We look for the share of Ni replaced by Co at which Al4Ni3Pt (P4/mmm) has a mean nearest-neighbour distance of 2.500 Å, within 0.002 Å, and run SevenNet-l3i5 calculations in SevenNet to find it. Only 0, 33.3, 66.7 and 100 % are available as settings for the runs.

Starting at 0 %, we obtain 2.526 Å. Our first run sits at an extreme setting, and its value comes out too high. Only settings on one side remain, so we try 66.7 % next, which gives 2.492 Å.

We take 33.3 % next, as the target lies between the values at 0 % and 66.7 %. This run gives 2.501 Å. That is close enough to the target of 2.500 Å, and the search ends.